There are 12 crystals that contain scandium. We need one with an effective hole mass of 0.4 mₑ within 0.1 mₑ. Each candidate is run separately with LAK in VASP 6.6.1. The crystal structures were relaxed beforehand with r2SCAN. Earlier runs already give the band gap for all candidates. See the table.

\begin{tabular}{lr}
\hline
candidate & band gap (eV) \\
\hline
ScAlMgO4 (R3m) & 5.215 \\
LaLuSc2O6 (P-3m1) & 3.612 \\
Sc2AlGaAs4 (Amm2) & 1.085 \\
ScB4N5 (R3m) & 1.714 \\
ScFeBi2O6 (R-3) & 1.829 \\
YScIn2N4 (Pm) & 1.882 \\
ScAuC (P6\_3mc) & 0.525 \\
K2ScAuCl6 (Fm-3m) & 2.460 \\
MgSc2PbO6 (Imm2) & 0.994 \\
Sc4InN5 (R-3m) & 1.072 \\
LaYSc2O6 (P-3m1) & 3.769 \\
Sc3AlInN5 (R3m) & 1.505 \\
\hline
\end{tabular}

Earlier results for crystals that contain scandium show that a larger band gap mostly goes with a larger effective hole mass. This guides the choice.

The first run is on YScIn2N4. It gives 0.7 mₑ. The result is above target. We move to a smaller band gap and pick Sc2AlGaAs4 (1.085 eV). Result: 0.8 mₑ. The result for Sc2AlGaAs4 moved away from the target, against the rule of thumb. The band gap does not decide alone. The search continues. Since the value lies above the target, we choose ScAuC for its smaller band gap, 0.525 eV. Its result is 0.4 mₑ. This is the crystal that was looked for. The search ends after three runs.